Out of 10 crystals of three elements, we want the one with a minimum optical phonon frequency of 25 cm⁻¹ within 6 cm⁻¹. The minimum optical phonon frequency comes from PBEsol calculations in the unnamed code, done candidate by candidate. The following table collects the bulk modulus of the candidates from earlier calculations.

```
candidate     structure  bulk modulus (GPa)
AlIn4Sb5            R3m                44.4
In5Sb3P2            R3m                49.1
Ta2WMo3          P4/mmm               264.3
HfNiGe     half-Heusler               157.8
VCrNi8             P4/m               245.6
WGeC2              P3m1               206.1
AlCuIr             P3m1               196.0
Sc2InF9            Cmmm                95.2
W3Si4Ge2           C2/m               218.0
Ba3Lu2O6         I4/mmm                97.0
```

Earlier results tell us that for crystals of three elements, the minimum optical phonon frequency is mostly higher when the bulk modulus is higher. That guides the choice here.

We start with VCrNi8, which gives 165 cm⁻¹.

Above target, so we go to In5Sb3P2, whose bulk modulus is lower at 49.1 GPa. Result: 26 cm⁻¹.

This is within the tolerance, so the search ends with this crystal after two runs.